The aim of this numerical experiment is to find the share of Os replaced by Fe at which the refractive index at 589 nm of In3Os (P4_2/mnm) reaches 4.744, within 0.030, using r2SCAN calculations in VASP 6.6.1. Runs are available at 0, 25, 50 and 100 % and at no other setting.

We begin at 50 %, where the calculation yields 4.849.

The result lies above the target. One run alone does not reveal the direction in which to move, so we try 0 % next and obtain 4.624.

The linear estimate from the last two runs places the target at roughly 27 %, so the next run is made at 25 %, the nearest setting available. It gives 4.729.

The result therefore agrees with the target of 4.744 within the tolerance, and no further runs are needed.